Target: an electron affinity of 4.642 eV ± 0.020 eV for Bi2Te3 (single layer). Setting varied: biaxial strain in its plane. Method: SCAN in GPAW 26.7.0. Runs are available only at -1, 0, +1 and +2 %.

The search starts at 0 %, where the value is 4.486 eV. The value falls short of the target. With a single point the direction is unknown, so the next run is at −1 %, giving 4.324 eV. The last two results, joined by a straight line, point to about +1.0 %. We run the nearest available setting, +1 %, and obtain 4.639 eV. This is within the tolerance, and the search ends.